We search 8 crystals that contain silicon for an elastic constant C13 of 123.9 GPa, allowing 4.0 GPa. One candidate at a time is calculated with PBEsol in the unnamed code. Table: volume per atom for each candidate, taken from earlier calculations.

| candidate | structure | volume per atom (Å³) |
|---|---|---|
| NbPdSi | P-62m | 14.9 |
| TiNbSi | P3m1 | 16.8 |
| Ti2CoNi2Si4 | P3m1 | 13.6 |
| HfSiS4 | I4_1/amd | 20.5 |
| Si7Sn5 | P3m1 | 25.6 |
| AlAgSiTe4 | I-4 | 29.5 |
| ZrVSiC | P4/mmm | 13.7 |
| Li2HgSiSe4 | I-42m | 23.5 |

Among crystals that contain silicon, a larger volume per atom mostly goes with a lower elastic constant C13, as earlier results show. The search uses this to pick candidates.

First comes HfSiS4, whose elastic constant C13 is 63.1 GPa. The value falls short of the target. A crystal with a smaller volume per atom is next, Ti2CoNi2Si4 with 13.6 Å³, and it gives 123.0 GPa. The match is within the tolerance, so the search over crystals is complete.